We are looking among 11 films with (100) faces for one with an ionisation energy of 6.23 eV, give or take 0.05 eV. Candidates are calculated one by one with r2SCAN in GPAW.

From earlier calculations, the candidates have the following values of mean nearest-neighbour distance:

| candidate | crystal structure | film | mean nearest-neighbour distance (Å) |
|---|---|---|---|
| GaB2As3(100) | Imm2 | 3.6 Å | 2.063 |
| ScTaO4(100) | I-4m2 | 5.9 Å | 1.929 |
| Al2GaAs3(100) | Imm2 | 12.1 Å | 2.441 |
| Ga2InSbAs2(100) | Imm2 | 4.2 Å | 2.480 |
| LiC(100) | Immm | 7.3 Å | 1.713 |
| Cd2SeS(100) | Pmn2_1 | 8.4 Å | 2.520 |
| Al2BAsP2(100) | I-4m2 | 3.6 Å | 2.107 |
| NaAlGe(100) | P4/nmm | 12.4 Å | 2.739 |
| Cd2TeSe(100) | P4/nmm | 8.3 Å | 2.636 |
| HfO2(100) | P4_2/nmc | 3.5 Å | 1.986 |
| In2AsN(100) | Pmn2_1 | 7.8 Å | 2.226 |

Earlier work on films with (100) faces gives a useful rule of thumb: larger mean nearest-neighbour distance, mostly lower ionisation energy. That is what steers the next pick.

First up is Ga2InSbAs2(100), with an ionisation energy of 5.27 eV. Below target, so on to Al2BAsP2(100), where the mean nearest-neighbour distance is smaller (2.107 Å). It gives 5.35 eV. The result is below target, so a smaller mean nearest-neighbour distance is called for. LiC(100) has 1.713 Å and comes out at 6.24 eV. This crystal fits the requirement, which wraps up the search after three runs.